Locating the strain along [110] under uniaxial stress at which BN (zinc blende) reaches a target volume per atom

BN (zinc blende): the strain along [110] under uniaxial stress is sought at which the volume per atom equals 5.838 Å³ within 0.010 Å³. Runs use PET-OMat-S in UPET 0.3.1. Runs are available only at -3, -1.5, 0, +1.5 and +3 %.

Run 1 at 0 % yields 5.945 Å³. Stretching a crystal usually gives it more volume. With the value too high, the next run uses -3 % and gives 5.801 Å³. Bracketed by -3 % and 0 %. The run at -1.5 % gives 5.873 Å³. Result: no suitable setting. The target, 5.838 Å³, is bracketed by -3 % and -1.5 %, which are adjacent among the available settings. Neither is within tolerance. The nearest value, 5.873 Å³, comes from -1.5 %. Interpolating linearly gives about -2.2 %.